The target is a bulk modulus of 35.4 GPa (within 0.5 GPa) for Li2S (antifluorite). Calculations with PET-OMAD-S in UPET locate the required share of S replaced by Te. The accessible settings are limited to 0, 25, 75 and 100 %.

Starting from 75 %, the result is 28.2 GPa.
The value falls short of the target. Since a single run gives no direction, we try 100 % next, obtaining 27.5 GPa.
The wrong direction was taken last time. A run at 25 % returns 35.2 GPa.
This value is within the tolerance, and the search stops here after three runs.